At which biaxial strain in the (100) plane does Y2Si2O7 (C2/m) have a volume per atom of 13.190 Å³? A deviation of up to 0.020 Å³ is accepted. The search uses PBEsol calculations run in VASP 6.6.1. Calculations can be performed at -0.75, 0, +0.75 and +1.5 % and at no other setting.

The search starts at 0 %. The result is 12.960 Å³.

Status: the value is too low. Known relation: stretching a crystal usually gives it more volume. Next setting: +0.75 %. Result: 13.070 Å³.

By a straight line through the last two points, the target lies near +1.57 %. +1.5 % is the nearest setting available. It yields 13.179 Å³.

The target of 13.190 Å³ is met within the tolerance. The search stops here.